The task is to find which of 11 crystals that contain zinc has a volume per atom of 16.4 Å³, within 0.8 Å³. The volume per atom is calculated for one candidate at a time with PBE in VASP. The candidates and their known values of the mean atomic mass are listed below.

| candidate | structure | mean atomic mass (u) |
|---|---|---|
| Cu2ZnSnSe4 | I-4 | 78.38 |
| Mg2Zn3S5 | I-4m2 | 40.51 |
| ZnSb3 | Fm-3m | 107.67 |
| ZnS7 | Pm-3m | 36.23 |
| Zn2Cl | P4/mmm | 55.40 |
| ZnCd2Se2S | P6/mmm | 80.03 |
| Zn2CdSeS2 | P-3m1 | 64.38 |
| Mg2ZnO3 | Immm | 27.00 |
| Sr3ZnGa2 | P6/mmm | 77.95 |
| Zn5Be2CdHg4Te12 | P1 | 116.29 |
| Zn5Ag2SiTe8 | Cm | 99.47 |

Among crystals that contain zinc, a higher mean atomic mass has in earlier results mostly gone with a larger volume per atom, and the selection is made accordingly.

1. The first calculation, for Cu2ZnSnSe4, yielded 23.9 Å³.
2. The value lies above the target. The next calculation was for Zn2Cl, which has a lower mean atomic mass (55.40 u), and the result was 22.4 Å³.
3. Too high. Following the rule of thumb, ZnS7 was chosen next for its lower mean atomic mass of 36.23 u, and it gave 16.9 Å³.

The target is reached with ZnS7, at 16.9 Å³, after three runs.